### A screen of crystals that contain cobalt for a chosen net spin moment per atom

To find which of 12 crystals that contain cobalt reaches a net spin moment per atom of 1.14 μB within 0.06 μB, the candidates are calculated in turn with PBE in VASP.

Earlier calculations provide the volume per atom for every candidate, as shown in the following table.

```
candidate    structure  volume per atom (Å³)
CoGeSb            Pbca                  17.9
YMn3Co            R-3m                  16.1
CoNi3B2           Fmm2                   8.7
CoAgSnSb        Pmn2_1                  19.7
CoPd3Sn2Bi2     Cmc2_1                  20.1
Ta4Mn9Co3        P-6m2                  13.1
Co6Mo6B          Fd-3m                  12.4
Y4Ga6CoPt6       Im-3m                  18.0
Co3Rh             Cmmm                  11.9
FeCoPdB            I-4                  10.8
Co3Ir           Cmc2_1                  12.0
Fe3Co2          P4/mmm                  11.5
```

For crystals that contain cobalt, earlier results indicate that the net spin moment per atom is mostly smaller where the volume per atom is larger. The search uses this to decide which candidate to try.

The first candidate is Y4Ga6CoPt6, with a calculated net spin moment per atom of 0.00 μB. The result is below the target. The search therefore moves to a crystal with a smaller volume per atom, Co3Ir (12.0 Å³), which gives 1.32 μB. By a straight line through the two latest results, the target lies near a volume per atom of 12.8 Å³. So next is Ta4Mn9Co3, at 13.1 Å³: 1.17 μB. This crystal is the one that was looked for, so the search ends here.